The task is to find the biaxial strain in the (001) plane at which the volume per atom of Y2Re4SiGeC2 (Amm2) reaches 15.30 Å³, within 0.03 Å³. Each run is a PBEsol calculation in GPAW 26.7.0. Runs are available only at the following settings: -3.6, -2.4, -1.2 and 0 %.

The search starts at 0 %, where the result is 15.53 Å³. The current value is too high. Since stretching a crystal usually gives it more volume, the next run uses -2.4 %, which gives 15.13 Å³.

The linear estimate from the last two runs is about -1.4 %. The run at -1.2 %, the closest available setting, gives 15.32 Å³. The target of 15.30 Å³ is met within the tolerance after three runs.

For reference, the runs described above appear below in the order of execution.

| strain (%) | volume per atom (Å³) |
|---|---|
| 0 | 15.53 |
| -2.4 | 15.13 |
| -1.2 | 15.32 |